# A search among crystals of three elements for a given minimum optical phonon frequency

The goal was to identify which of 14 crystals of three elements has a minimum optical phonon frequency of 99 cm⁻¹ to within 7 cm⁻¹. For this purpose, the minimum optical phonon frequency was calculated with PBEsol in CP2K 2026.2, one candidate after another.

The table below lists the volume per atom of each candidate, as known from earlier calculations.

```
candidate             volume per atom (Å³)
SrAlGa (P-6m2)                      26.428
HfTiC2 (P4/mmm)                     11.178
Ge2SnPb (Pmm2)                      31.479
SrAlSi (P-6m2)                      24.437
SiSnSe (P4/nmm)                     22.372
ZrHfN2 (P4/mmm)                     11.634
AlWN2 (P3m1)                        11.047
Si6GeSn (P-42m)                     22.392
LiAl2Pt (Heusler)                   13.905
HfSnS4 (Imma)                       22.969
BaZrO3 (I4/mcm)                     14.910
Ru2SiGe (Pmn2_1)                    14.141
BaPd2Sb2 (P4/mmm)                   25.754
BaIBr (half-Heusler)                42.929
```

The choice of candidates was guided by earlier results for crystals of three elements, in which a larger volume per atom mostly goes together with a lower minimum optical phonon frequency.

For the first candidate, HfTiC2, we obtain a minimum optical phonon frequency of 228 cm⁻¹. The value exceeds the target, and we therefore selected SrAlGa, whose volume per atom of 26.428 Å³ is larger. Its calculation gives 105 cm⁻¹. This crystal is therefore the one sought, and the search ended after two runs.